Out of 13 cadmium-doped crystals, we wanted the one whose change in volume per atom is 1.249 %, give or take 0.100 %. Each candidate was calculated in turn with r2SCAN, using the unnamed plane-wave code. The table below lists the distance to the site's neighbours for each candidate, as known from earlier calculations.

\begin{tabular}{lrrr}
\hline
candidate & crystal structure & defect & mean distance to neighbours (Å) \\
\hline
In7Sb3As4 & C2 & Cd-doped, cell of 28 atoms & 2.694 \\
Ga3In5Ir4 & P-43m & Cd-doped, cell of 24 atoms & 2.770 \\
AlGa & Pm & Cd-doped, cell of 32 atoms & 2.938 \\
YGaO3 & Pnma & Cd-doped, cell of 40 atoms & 2.168 \\
Li7Pb2 & Cmmm & Cd-doped, cell of 36 atoms & 3.073 \\
Al3Ga4As7 & R3m & Cd-doped, cell of 42 atoms & 2.598 \\
ScVO4 & I4\_1/a & Cd-doped, cell of 24 atoms & 2.308 \\
Al4Ga4As5P3 & Pm & Cd-doped, cell of 32 atoms & 2.554 \\
GaFe3 & Cu3Au type & Cd-doped, cell of 32 atoms & 2.644 \\
WSi2 & I4/mmm & Cd-doped, cell of 27 atoms & 2.693 \\
Al3Ru2 & I4/mmm & Cd-doped, cell of 45 atoms & 2.819 \\
VAg3Te4 & P-43m & Cd-doped, cell of 32 atoms & 2.788 \\
AgInTe2 & I-42d & Cd-doped, cell of 32 atoms & 2.825 \\
\hline
\end{tabular}

Earlier results for cadmium-doped crystals show that those with a larger distance to the site's neighbours mostly have a smaller change in volume per atom. That gives a sensible way to choose which candidate to try.

The first candidate is Cd-doped AgInTe2, and its change in volume per atom comes out at -0.510 %.

Since the value falls short, the next candidate is Cd-doped In7Sb3As4, whose distance to the site's neighbours of 2.694 Å is smaller. The result is -0.542 %.

This time the rule of thumb failed: Cd-doped In7Sb3As4 ended up further from the target. Clearly there is more to it than the distance to the site's neighbours, but the search continues. Since the value falls short, the next candidate is Cd-doped Al4Ga4As5P3, whose distance to the site's neighbours of 2.554 Å is smaller. The result is 1.276 %.

This is close enough to the target of 1.249 %, so the search ends here, after three runs.